### Locating a specified band gap among crystals of space group Fm-3m

For 10 crystals of space group Fm-3m, the band gap is calculated with AM05 in SIESTA 5.4.2, candidate by candidate, until one reaches 2.56 eV within 0.20 eV.

For each candidate, the mean nearest-neighbour distance is already known from earlier calculations:

\begin{tabular}{lr}
\hline
candidate & mean nearest-neighbour distance (Å) \\
\hline
NaSbF6 & 1.97 \\
NaLaZr2O6 & 2.23 \\
Cs2InCuBr6 & 2.87 \\
NaPF6 & 1.72 \\
K2PtH6 & 1.93 \\
NaAsF6 & 1.84 \\
Rb2TeCl6 & 2.83 \\
AlMo3 & 2.69 \\
RbKCd2F6 & 2.40 \\
NaNF6 & 1.65 \\
\hline
\end{tabular}

The choice of candidate follows a trend from earlier results for crystals of space group Fm-3m: where the mean nearest-neighbour distance is larger, the band gap is mostly smaller.

1. For K2PtH6, the first candidate, the result is 4.04 eV.
2. The result is too high, so the next candidate has a larger mean nearest-neighbour distance: NaLaZr2O6, with 2.23 Å. It gives 2.55 eV.

The value meets the target 2.56 eV within the tolerance, so this crystal is the result of the search.